## Reaching a target minimum direct gap in Si5GeC4 (I-4) by adjusting the biaxial strain in the (001) plane

We want to find the biaxial strain in the (001) plane at which Si5GeC4 (I-4) has a minimum direct gap of 1.155 eV, give or take 0.010 eV. To find it, we run rev-vdW-DF2 calculations in CP2K 2026.2. The available settings are limited to -1, -0.5, 0, +0.5 and +1 %.

The first calculation is done at 0 %. It comes out at 1.097 eV. That is too low, and a single run doesn't tell us which way to go, so a second run is made at -1 %. It gives 0.969 eV.

A linear estimate from the last two runs points to about +0.45 %. The nearest setting we can use is +0.5 %, and it gives 1.160 eV. That is within the tolerance, so the search ends here.